Here are 10 crystals of space group P4mm that contain platinum. We want one whose elastic constant C11 comes to 367.2 GPa, within 10.0 GPa. Candidates are calculated one after another with PBEsol in the unnamed code. Previous work has computed the formation energy for each candidate. The table collects these values.

| candidate | formation energy (eV/atom) |
|---|---|
| NbPtIrRu | −0.2154 |
| CuPtIrRu | −0.0302 |
| Al3NiPtRu | −0.7975 |
| Al3NiPtIr | −0.8417 |
| Cu2PtRh | −0.0060 |
| TiAlPt2 | −0.8438 |
| TiAlCoPt | −0.7077 |
| TiNbPtRu | −0.5986 |
| PtRhRu2 | −0.0049 |
| TaAlCoPt | −0.6409 |

For crystals of space group P4mm that contain platinum, the formation energy and the elastic constant C11 tend to rise together. Earlier results show that a higher formation energy mostly means a higher elastic constant C11. The search follows that hint.

The first calculation is for TiAlPt2. It yields 202.1 GPa. That is too low, so the next candidate should have a higher formation energy. The choice is TiNbPtRu, whose formation energy is −0.5986 eV/atom. It gives 358.7 GPa. It lies within the tolerance, so this is the crystal that was sought. The search took two runs.